This search finds the share of Na replaced by Ag that brings the band gap of NaAlO2 (R-3m) to 2.194 eV, with a tolerance of 0.200 eV. All runs were done with PBEsol in VASP. Keep in mind that the calculations are available at 0, 33.3, 66.7 and 100 % and at no other settings.

A first calculation at 100 % returns 0.895 eV. Starting from an extreme setting, the first result was too low. Settings on that side are exhausted by definition, so we move inward to 33.3 %. The result there is 2.079 eV. This is acceptably close to the target of 2.194 eV, so the search is complete.